# Search over biaxial strain in the (001) plane for a target density in ZrHf2RuN4 (Pmmm)

This record follows a search for the biaxial strain in the (001) plane that brings the density of ZrHf2RuN4 (Pmmm) to 11.23 g/cm³, within 0.02 g/cm³. All runs used PET-MAD-S 1.6 in UPET. Calculations are available only at the following settings: -1.6, -0.8, 0, +0.8 and +1.6 %.

At 0 %, the first run gives 11.14 g/cm³. We know that stretching a crystal usually lowers its density. With the value too low, the next run uses -0.8 % and gives 11.24 g/cm³. That is close enough to the target of 11.23 g/cm³, and the search ends after two runs. Between the runs, the value should pass exactly 11.23 g/cm³ at about -0.720 %, judging by interpolation.